**Searching crystals that contain hafnium for a target mean nearest-neighbour distance**

Using SevenNet-l3i5 in SevenNet, we calculated the mean nearest-neighbour distance for one candidate at a time in order to find which of 11 crystals that contain hafnium reaches 2.1698 Å within 0.0100 Å. The mean atomic mass, which is already known for every candidate, is listed below.

```
candidate          mean atomic mass (u)
HfTiN (Cmmm)                       80.1
HfVN2 (Pmmn)                       64.4
Hf2SiSnO8 (Immm)                   52.6
SrHf2PbO6 (I-42m)                  74.8
Hf2Sn2SeS7 (Cm)                    74.8
Mg4HfSnO8 (P2/m)                   37.3
CaHf2PbO6 (Amm2)                   70.0
HfRuSn2O6 (Fm-3m)                  61.3
CaHfAl2O6 (I-42m)                  36.9
Zr3Hf2TaN6 (P3m1)                  74.6
Hf3CN2 (Immm)                      95.9
```

For crystals that contain hafnium, previous calculations indicate that those with a higher mean atomic mass mostly also have a larger mean nearest-neighbour distance, and the next candidate was chosen on this basis. For the first candidate, CaHfAl2O6, the calculation gave 1.9614 Å. To raise the value, a candidate with a higher mean atomic mass was selected. HfRuSn2O6, with 61.3 u, gave 2.1684 Å. This crystal thus satisfies the target of 2.1698 Å and concludes the search.